Searching crystals of space group P6_3mc for a chosen longitudinal speed of sound

Here the question is which of 11 crystals of space group P6_3mc reaches a longitudinal speed of sound of 3.4 km/s, within 0.2 km/s. We answer it by calculating one candidate after another with MACE-MPA-0+D3(BJ) in MACE. For each candidate, earlier calculations already provide the volume per atom. The following table summarises these values.

```json
[
  {"candidate": "TiSiC2", "volume per atom (Å³)": 11.5},
  {"candidate": "YAlCO", "volume per atom (Å³)": 13.3},
  {"candidate": "Cd4HgSe5", "volume per atom (Å³)": 29.1},
  {"candidate": "YGaCO", "volume per atom (Å³)": 13.4},
  {"candidate": "YScCO", "volume per atom (Å³)": 15.3},
  {"candidate": "NbInC2", "volume per atom (Å³)": 15.4},
  {"candidate": "ZnHgSe2", "volume per atom (Å³)": 26.0},
  {"candidate": "NbTlC2", "volume per atom (Å³)": 16.0},
  {"candidate": "YInCO", "volume per atom (Å³)": 16.1},
  {"candidate": "NbAlC2", "volume per atom (Å³)": 13.1},
  {"candidate": "HgZnTe2", "volume per atom (Å³)": 31.8}
]
```

Earlier results indicate that, within crystals of space group P6_3mc, the longitudinal speed of sound is mostly lower where the volume per atom is larger. This trend guides the selection. First in line is YGaCO, with a calculated longitudinal speed of sound of 6.4 km/s. Too high, so we pick a crystal with a larger volume per atom. The choice is ZnHgSe2, at 26.0 Å³, which gives 3.3 km/s. This crystal is the one the search looks for, so the search ends.